## Screening of crystals that contain oxygen for a given mean nearest-neighbour distance

Among 17 crystals that contain oxygen, we seek one with a mean nearest-neighbour distance of 1.94 Å within 0.03 Å. The calculations use AM05+U as implemented in VASP, one candidate at a time.

The table below lists the known mean atomic mass of each candidate.

```
candidate   structure  mean atomic mass (u)
SnO2         P4_2/mnm                  50.2
Gd2O3           P-4m2                  72.5
TiO2           P3_121                  26.6
Sr3NiO4         Pm-3m                  48.2
Ba2TiSnO6       Fm-3m                  53.7
Sr2TiSnO6       Fm-3m                  43.8
ZrTiPb2O6        Pmm2                  64.9
GeO2           P3_121                  34.9
Sr3CaO4         Pm-3m                  45.9
SiO2         P4_2/mnm                  20.0
Ba2MnSnO6       P-3m1                  54.4
BaTi2PbO6        Pmm2                  53.6
Ca2TiSnO6      P4/mmm                  34.3
BaSrMnSnO6       P3m1                  49.5
Al2O3           P-4m2                  20.4
GaCdCuO3         P3m1                  48.9
ScGaCu2O4       P-3m1                  38.2
```

Earlier results for crystals that contain oxygen show that a higher mean atomic mass mostly goes with a larger mean nearest-neighbour distance. This trend guides the choice of candidates.

SnO2 is calculated first. The result is 2.07 Å. Since the value is above the target, we try Sr2TiSnO6, with a lower mean atomic mass of 43.8 u. This gives 2.14 Å. Sr2TiSnO6 does not follow the trend. Its result moves away from the target, so the mean atomic mass is not the sole guide. The search goes on. Since the value is above the target, we try Ca2TiSnO6, with a lower mean atomic mass of 34.3 u. This gives 2.11 Å. The result is too high. We therefore pick a crystal with a lower mean atomic mass: Al2O3, at 20.4 u. It gives 1.94 Å. This crystal is therefore the one sought, and the search ends.